Which of 10 crystals of space group I4_1/a has a heat capacity at 300 K of 20.22 J/(K·mol of atoms), within 0.10 J/(K·mol of atoms)? Heat capacity at 300 K is calculated for one candidate at a time with PET-OMAD-S in UPET. The following table lists the known mean atomic mass of each candidate.

```
candidate  mean atomic mass (u)
BiPO4                      50.7
MoPbO4                     61.2
ZrSiO4                     30.6
ZrHfO4                     55.6
WPbO4                      75.8
CaMoO4                     33.3
SrWS4                      66.6
BaMoO4                     49.5
SnSiO4                     35.1
SrMoO4                     41.3
```

Among crystals of space group I4_1/a, a higher mean atomic mass has mostly gone with a higher heat capacity at 300 K in earlier results, and the search uses this. The first candidate is CaMoO4. Its heat capacity at 300 K is 19.38 J/(K·mol of atoms). Since the value is below the target, SrMoO4 is chosen for its higher mean atomic mass (41.3 u). Result: 19.54 J/(K·mol of atoms). A straight line through the last two results puts the target at a mean atomic mass of about 75.3 u. Of the candidates left, WPbO4 comes nearest, at 75.8 u, and it gives 20.18 J/(K·mol of atoms). This crystal fits the search, which ends after three runs.